This section finds the strain along [111] under uniaxial stress at which the uniaxial stress of TaC (rock salt) comes to -8.338 GPa, within 0.800 GPa, using calculations with rev-vdW-DF2 in VASP. Calculations are available only at -2, -1, +1 and +2 %.

Starting at +1 %, the result is 4.126 GPa. So far the value is too high. It is known that more stretching needs more tensile stress, and this points to -1 % as the next setting. The calculation there gives -4.192 GPa. The last two runs, joined by a straight line, point to about -2.0 %. The nearest setting on offer is -2 %. It gives -8.547 GPa. That is close enough to the target of -8.338 GPa, and the search stops here.